The aim here is to find the biaxial strain in the (001) plane at which the density of CaSe (rock salt) reaches 3.610 g/cm³ within 0.009 g/cm³, using PET-OMat-S calculations in UPET. Runs are available at -1, 0, +1 and +2 % and at no other settings, which means the setting in question can only be one of these.

The first run, at 0 %, gives 3.720 g/cm³.

It is known that stretching a crystal usually lowers its density. With the current value too high, this pointed the search toward +2 %, and the run there gave 3.604 g/cm³.

This satisfies the tolerance, and the search is complete.

By interpolation between the runs, exactly 3.610 g/cm³ would fall at about +1.90 %.